# Selecting from films that contain oxygen by ionisation energy

Target: an ionisation energy of 5.8 eV ± 0.2 eV, sought among 14 films that contain oxygen. Each candidate is a separate HSE06 calculation in VASP. The crystal structures had been relaxed beforehand with PBE, not with the method used for these calculations. Earlier calculations give the following values of band gap for the candidates:

| candidate | crystal structure | film | band gap (eV) |
|---|---|---|---|
| LaCuSeO(100) | P4/nmm | 8.1 Å | 2.38 |
| PbSb2O6(11-20) | P-31m | 10.8 Å | 3.53 |
| ZrTiO4(100) | P2_1 | 9.9 Å | 4.05 |
| Cu3AgO2(0001) | R-3m | 6.1 Å | 2.20 |
| MgO(110) | – | 10 Å, Mg at the surface | 3.43 |
| MgCd2O3(11-20) | P3m1 | 5.2 Å | 2.49 |
| TiSnO4(110) | I4_1md | 9.5 Å | 3.86 |
| GaCuO2(11-20) | P6_3/mmc | 7.6 Å | 2.02 |
| Si2N2O(010) | Cmc2_1 | 5.5 Å | 3.92 |
| CdSO4(100) | Pmn2_1 | 9.9 Å | 4.62 |
| Al2O3(100) | C2/m | 5.8 Å | 5.86 |
| ZnBeO2(11-20) | P3m1 | 8.9 Å | 4.08 |
| Zr2Ti2SeO7(100) | – | 8 Å, Se at the surface | 3.83 |
| LaInCu2O4(010) | C2/m | 9.1 Å | 2.47 |

Among films that contain oxygen, a larger band gap has mostly gone with a higher ionisation energy in earlier results. The search used this as a guide. The search begins with Cu3AgO2(0001), whose ionisation energy comes out at 6.3 eV. The value is above the target, so GaCuO2(11-20) is chosen for its smaller band gap of 2.02 eV. Its result is 5.7 eV. The search ends with this crystal, whose result is within the tolerance.